For ScN (rock salt), the share of Sc replaced by Al is varied until the Young's modulus is within 3.0 GPa of 376.9 GPa. The runs use PBE in VASP 6.6.1. No runs can be made at settings other than 0, 25, 50, 75 and 100 %.

At 75 %, the first calculation gives 433.9 GPa. Too high so far. To find out which way to go, a second run is made at 50 %, with the result 395.6 GPa. Moving further in the same direction to 25 % gives 376.5 GPa. With 376.5 GPa at 25 %, the target is reached. In total, three runs were needed. An interpolation between the runs puts the exact value of 376.9 GPa at about 25.5 %.